Goal: among 14 iodine-doped crystals, find one with a substitution energy of -0.34 eV within 0.07 eV. The substitution energy is computed with rVV10 in the unnamed code for one candidate after another.

Earlier calculations give the change in volume per atom for each candidate, as follows.

```
candidate    crystal structure                     defect  change in volume (%)
Ge4TeSeS2                   Pm  I-doped, cell of 32 atoms                  -0.1
Sc2GeSb2Te7               P3m1  I-doped, cell of 36 atoms                   0.9
SiTe2                CdI2 type  I-doped, cell of 54 atoms                   0.8
HfSe2                CdI2 type  I-doped, cell of 27 atoms                   1.6
Hf3Te4S2                  P3m1  I-doped, cell of 36 atoms                  -0.1
TaS2                  P6_3/mmc  I-doped, cell of 24 atoms                   3.9
Ge2SeS                  Pmn2_1  I-doped, cell of 32 atoms                   2.1
W3MoSe8                  P-6m2  I-doped, cell of 48 atoms                   0.8
BiSbTeSe2                  R3m  I-doped, cell of 35 atoms                   1.2
GeS                       Pnma  I-doped, cell of 32 atoms                   2.6
HfTe2                CdI2 type  I-doped, cell of 27 atoms                   0.6
Bi2Te2S                   R-3m  I-doped, cell of 35 atoms                   1.1
Bi3SbTe5Se                 R3m  I-doped, cell of 40 atoms                   1.9
ZrHfTe2Se2                P2/m  I-doped, cell of 24 atoms                   0.4
```

For iodine-doped crystals, earlier results link a larger change in volume per atom to a higher substitution energy in most cases. That guided which candidate I took. The first candidate is I-doped Bi2Te2S, with a substitution energy of -0.24 eV. Above the target, so next comes I-doped Sc2GeSb2Te7, whose change in volume per atom is smaller at 0.9 %. It gives -0.35 eV. I-doped Sc2GeSb2Te7 meets the target with -0.35 eV, after two runs.